Using r2SCAN in the unnamed plane-wave code, we look for the pressure at which Sb2O5 (P2_1/c) has a density of 7.11 g/cm³, give or take 0.02 g/cm³. We can only run the calculation at 0, 2.5, 5 and 10 GPa.

The starting point is 0 GPa, with a result of 6.71 g/cm³. So far the result is too low. We know that pressure raises the density, and that points the search toward 2.5 GPa. The run with 2.5 GPa gave 6.81 g/cm³. A straight line through the last two runs reaches the target at about 10.0 GPa. The nearest available setting is 10 GPa, which gives 7.10 g/cm³. That is within the tolerance, so the search stops here.